# Search over strain along [100] under uniaxial stress for a target density in HfMo3N4 (C2/m)

The question addressed here is what strain along [100] under uniaxial stress gives HfMo3N4 (C2/m) a density of 10.10 g/cm³, within 0.01 g/cm³. It is answered by a sequence of PBE calculations in VASP. Calculations are available only at the following settings: 0, +1.2, +2.4 and +3.6 %.

Starting at 0 %, the value obtained is 10.28 g/cm³. So far the result is too high. It is known that stretching a crystal usually lowers its density. The search therefore moves to +1.2 %, which yields 10.22 g/cm³.

A linear estimate based on the last two results places the target near +3.6 %. The closest setting that can be used is +3.6 %, and it yields 10.10 g/cm³. The deviation from the target is within the tolerance, and the search stops here.